## A search of crystals that contain indium for a target maximum zone-centre phonon frequency without LO shift

We wish to identify which of 8 crystals that contain indium comes within 10.0 cm⁻¹ of a maximum zone-centre phonon frequency without LO shift of 432.5 cm⁻¹. Each candidate is calculated separately in UPET with PET-OMat-S. Earlier calculations have already given the mean nearest-neighbour distance of every candidate. These values are collected in the following table.

| candidate | mean nearest-neighbour distance (Å) |
|---|---|
| La2ScInO6 (P4/mmm) | 2.216 |
| NaYInAg (P4mm) | 3.169 |
| GaIn3Sb4 (R3m) | 2.805 |
| AlInCu2Au2 (P-6m2) | 2.625 |
| GaIn4As4P (I4mm) | 2.709 |
| InAs (wurtzite) | 2.680 |
| Y2Mg3In3 (P-6m2) | 3.051 |
| AlInS3 (P6_3/mmc) | 2.442 |

Within crystals that contain indium, earlier results show that the maximum zone-centre phonon frequency without LO shift is mostly lower when the mean nearest-neighbour distance is larger. This observation guides the choice that follows. A first calculation is made for GaIn4As4P. The result is 229.4 cm⁻¹. We are below the target, so we look for a smaller mean nearest-neighbour distance. The choice falls on AlInS3, with 2.442 Å, which gives 431.4 cm⁻¹. Its value matches the target of 432.5 cm⁻¹ within the tolerance, so this crystal is the one we sought.